Finding the thickness of a film with (110) faces at which Mg2ZnCdO4 (P4mm) reaches a target ionisation energy

The goal is an ionisation energy of 4.65 eV for Mg2ZnCdO4 (P4mm), within 0.01 eV, by adjusting the thickness of a film with (110) faces. The runs below were done with PBE in SIESTA 5.4.2. Before these calculations, the structures had been relaxed with a different method, PBEsol. Of all the settings one might want, only 4.4, 6.6, 8.8 and 11 Å can actually be computed.

A first run at 6.6 Å comes out at 4.68 eV.
This is too high. One run does not show which direction to move in, so the second run is at 8.8 Å, giving 4.65 eV.
This result is close enough to 4.65 eV, and the search ends after two runs.